We want to find which of 11 single layers has an electron affinity of 1.8 eV, within 0.1 eV. We calculate the electron affinity for one candidate at a time with r2SCAN in GPAW 26.7.0. For the geometry, we rely on a prior relaxation with r2SCAN+D3(BJ).

The table below lists the band gap for each candidate, taken from earlier calculations.

| candidate | band gap (eV) |
|---|---|
| BiSbTe2Se | 0.9 |
| As2Te3 | 0.7 |
| InSe | 2.0 |
| CdH2O2 | 2.9 |
| Hf2SnS6 | 1.5 |
| MoS2 | 1.7 |
| InTe | 2.0 |
| W3MoS8 | 1.9 |
| GaSe | 2.6 |
| SnS2 | 2.0 |
| SnSe2 | 1.1 |

For single layers, earlier results link a larger band gap to a smaller electron affinity in most cases, and this guides the choice.

1. Our first calculation treats GaSe and gives an electron affinity of 3.5 eV.
2. Since the last value is too high, the next candidate is CdH2O2, with a larger band gap of 2.9 eV. We obtain 1.8 eV.

The result falls within the tolerance, so this is the crystal the search is after.